We search 12 crystals of three elements for an effective hole mass of 0.290 mₑ. The tolerance is 0.070 mₑ. Candidates are calculated one at a time with PBE in CP2K. Previous calculations already give one property for each candidate. That property is the minimum direct gap. The table shows it.

```json
[
  {"candidate": "Hf2SN2 (P6_3/mmc)", "minimum direct gap (eV)": 2.015},
  {"candidate": "Al3InO6 (Pm)", "minimum direct gap (eV)": 1.901},
  {"candidate": "Al4SbAs3 (I-42m)", "minimum direct gap (eV)": 1.215},
  {"candidate": "MgTiO3 (R3c)", "minimum direct gap (eV)": 3.599},
  {"candidate": "Si4Ge5Sn (Cm)", "minimum direct gap (eV)": 0.496},
  {"candidate": "LiAlS2 (Pmmm)", "minimum direct gap (eV)": 0.787},
  {"candidate": "TiSnSe4 (I-4)", "minimum direct gap (eV)": 0.815},
  {"candidate": "SrCaSn (Pnma)", "minimum direct gap (eV)": 0.317},
  {"candidate": "RbBSe3 (P2_1/c)", "minimum direct gap (eV)": 1.513},
  {"candidate": "HfSi4C5 (R3m)", "minimum direct gap (eV)": 1.287},
  {"candidate": "MgZn2Se3 (P3m1)", "minimum direct gap (eV)": 1.371},
  {"candidate": "Ca3Ga2N4 (C2/c)", "minimum direct gap (eV)": 1.886}
]
```

Earlier results on crystals of three elements help here. Where the minimum direct gap is larger, the effective hole mass is mostly larger. The next candidate is chosen on this basis.

1. First candidate: Al3InO6, with an effective hole mass of 3.002 mₑ.
2. We are above the target. We pick a crystal with a smaller minimum direct gap. That is SrCaSn, with 0.317 eV, and it gives 0.330 mₑ.

This is the crystal we were looking for. Its result matches the target, 0.290 mₑ.